The task here is to find the share of S replaced by Te that brings the bulk modulus of PbS (rock salt) to 49.97 GPa, with a tolerance of 0.70 GPa. The answer comes from calculations with PET-OMAD-S using UPET. Calculations are available only at the following settings: 0, 25, 50, 75 and 100 %.

The first run, at 0 %, gives 53.18 GPa. Since the first run already sat at one end of the range of settings and its value was too high, the remaining candidates all lie on one side of it. Of these, 25 % comes next, and it gives 50.38 GPa. The result lies within the tolerance, so no further runs are needed.